Using Quantum ESPRESSO 7.5 with RPBE, I determine which of 9 crystals of four elements has a minimum direct gap of 1.80 eV, to within 0.08 eV, by calculating one candidate after another. The crystal structures were relaxed beforehand with LDA. I use the known mean atomic mass of each candidate, given in this table:

```
candidate  structure  mean atomic mass (u)
Pb3TeSeS        P3m1                 143.4
ScGaIn2O6         R3                  44.0
Ba2HfTiO6       Amm2                  59.7
La2TiRuO6      Fm-3m                  52.3
Cd4PbSeS4      I-4m2                  86.4
K2PtSeS         Pmmm                  76.9
Ba2ZrTiO6       Amm2                  51.0
Ba2TiPbO6       Amm2                  62.6
Ba2TiSnO6       Amm2                  53.7
```

For crystals of four elements, earlier results show the mean atomic mass and the minimum direct gap mostly moving in opposite directions: a higher mean atomic mass, a smaller minimum direct gap. I choose the candidates with this in mind.

The first candidate is Pb3TeSeS, which gives 0.44 eV.

Since the result falls short of the target, I choose Cd4PbSeS4, with a lower mean atomic mass of 86.4 u. It yields 1.34 eV.

I estimate with a straight line through the last two results that the target lies at a mean atomic mass of about 57.3 u. The nearest remaining candidate, Ba2HfTiO6 (59.7 u), gives 3.03 eV.

Linear estimate from the last two results: the target at a mean atomic mass near 79.1 u. The closest remaining candidate is K2PtSeS, with 76.9 u, and it yields 1.78 eV.

This is the crystal sought. The search is complete.